This search asks at which thickness of a film with (110) faces the electron affinity of BeO (P4_2/mnm) reaches 1.72 eV, within 0.01 eV. PBEsol calculations in Quantum ESPRESSO answer it. Runs exist only at the following settings: 4.9, 8.2, 11.4 and 14.7 Å.

Starting at 4.9 Å, the calculation gives 2.18 eV.

A value that is too high at the outermost setting leaves only one direction open. The search therefore tries 11.4 Å next and obtains 1.74 eV.

The direction is right but the step is too small. A run further on, at 14.7 Å, gives 1.72 eV.

The result is close enough to the target, and no further run is needed.

All runs mentioned above appear in the table below, from first to last.

| thickness (Å) | electron affinity (eV) |
|---|---|
| 4.9 | 2.18 |
| 11.4 | 1.74 |
| 14.7 | 1.72 |